We want to find the pressure that brings the volume per atom of ZrSiO4 (Cmmm) to 10.243 Å³, give or take 0.020 Å³, using PBEsol in GPAW. Runs can be done at 0, 3, 6 and 12 GPa, but not at any setting in between or beyond.

Our starting point is 0 GPa, which gives 10.293 Å³.

The current result is too high. Given that pressure lowers the volume per atom, the setting 6 GPa is the sensible next step, and it yields 10.057 Å³.

Since the results at 0 GPa and 6 GPa bracket the target, we try 3 GPa, which lies between them, and get 10.171 Å³.

The target of 10.243 Å³ sits between the results of two neighbouring settings, 0 GPa and 3 GPa, but neither result is close enough. 0 GPa is the nearer of the two, with 10.293 Å³. Joining the two results with a straight line gives an estimate of about 1.2 GPa.